Finding the pressure at which Al2GaAs2P (P3m1) reaches a target band gap

Which pressure gives Al2GaAs2P (P3m1) a band gap of 1.06 eV, allowing 0.01 eV? The answer comes from calculations with PBEsol, run in Quantum ESPRESSO. Runs can only be done at 0, 1.5, 3, 4.5 and 6 GPa. Nothing in between is available.

We start at 1.5 GPa and obtain 1.17 eV. Too high so far, and one run alone gives no direction. At 0 GPa, the second run yields 1.21 eV. A straight line through the two latest runs crosses the target at about 5.6 GPa. The run at 6 GPa, nearest to this, gives 1.06 eV. The target of 1.06 eV is met within the tolerance, and the search finishes after three runs.